Which share of Te replaced by S gives MgTe (wurtzite) a lattice parameter c of 7.44 Å? A deviation of up to 0.05 Å is accepted. The lattice parameter c is calculated with r2SCAN in the unnamed plane-wave code. The available settings are 0, 25, 50, 75 and 100 %. No others can be computed.

At 25 %, the result is 7.20 Å. The value is too low. One run cannot tell the direction. We try 0 % next and get 7.46 Å. Close enough to the target of 7.44 Å. The search ends after two runs. The exact value 7.44 Å would fall at roughly 1.9 %, by interpolation between runs.